Finding the strain along [010] under uniaxial stress at which ScNbPb2O6 (Pmm2) reaches a target transverse strain

The question addressed here is the strain along [010] under uniaxial stress needed for the transverse strain of ScNbPb2O6 (Pmm2) to reach 0.62 % within 0.06 %. It is answered by PBEsol calculations run in VASP. Calculations are available only at -1.6, -0.8, +0.8 and +1.6 %.

A first calculation at +0.8 % yields −0.29 %.
It is known that a crystal that is stretched in one direction usually shrinks across it. Given a result that is too low, the search continued with −1.6 %, which gave 0.65 %.
With this result inside the tolerance, the search is complete.
Interpolation between the runs places the exact value of 0.62 % at about −1.523 %.